**Share of K replaced by Tl and the static permittivity of KCl (rock salt)**

Calculations with PBE in VASP 6.6.1 are used to determine the share of K replaced by Tl at which KCl (rock salt) has a static permittivity of 26, within 1. Runs can be carried out at 0, 25, 50 and 100 %, and at no other settings.

A first calculation is made at 0 % and gives 6.

Because the opening run at the extreme end of the range already produced a value below the target, the search could move in one direction only. At 25 % the result was 10.

The last step moved in the right direction but not far enough. A run further on, at 50 %, gives 15.

The direction of the last step was correct, but the target was not reached. Continuing to 100 % gives 26.

In total four runs were needed, as this result falls within the tolerance.